Calculations with PBE+D3(BJ), performed in GPAW, are used to locate the biaxial strain in the (0001) plane at which Mo4Se7S (P3m1) has an effective hole mass of 1.054 mₑ, within 0.010 mₑ. Within this study, a crystal can be computed at -0.5, 0, +0.5 and +1 % only.

At 0 %, the starting point, the calculation returns 1.079 mₑ. Because the value is above the target and its trend is not yet known, the next run is placed at +0.5 %. It gives 1.024 mₑ. Between the neighbouring settings 0 % and +0.5 %, the results straddle 1.054 mₑ, and neither is close enough to count as a success. Of the two, 0 % comes nearer, giving 1.079 mₑ. A linear estimate places the target at roughly +0.23 %.